For MgH2 (rutile), the question was at which pressure its minimum direct gap would equal 4.49 eV, to within 0.02 eV. Runs with PBEsol in VASP were made to answer it. Only the settings 0, 2.5, 5 and 7.5 GPa were available for the runs.

The first value obtained, at 0 GPa, was 4.41 eV. Since the first run was at the limit of the range and gave too low a value, every remaining candidate lay on one side of it. The following run used 2.5 GPa and returned 4.53 eV. Although the target of 4.49 eV fell between the results for the neighbouring settings 0 GPa and 2.5 GPa, both missed it by more than the tolerance. The best of them was 2.5 GPa, which gave 4.53 eV. A linear estimate put the target at about 1.7 GPa.